Mean nearest-neighbour distance of Si3Ge2C3 (Cmm2) as a function of biaxial strain in the (001) plane

For Si3Ge2C3 (Cmm2), which biaxial strain in the (001) plane gives a mean nearest-neighbour distance of 2.059 Å? Within 0.001 Å is close enough. Calculations with GFN1-xTB in tblite will tell. The available settings are -1.5, -0.75, 0, +0.75 and +1.5 %. No others can be run.

A first calculation at 0 % gives 2.047 Å. The current value is too low. It is known that stretching a crystal usually moves its atoms apart. This points towards +1.5 %, which gives 2.059 Å. The target is met, so the search finishes.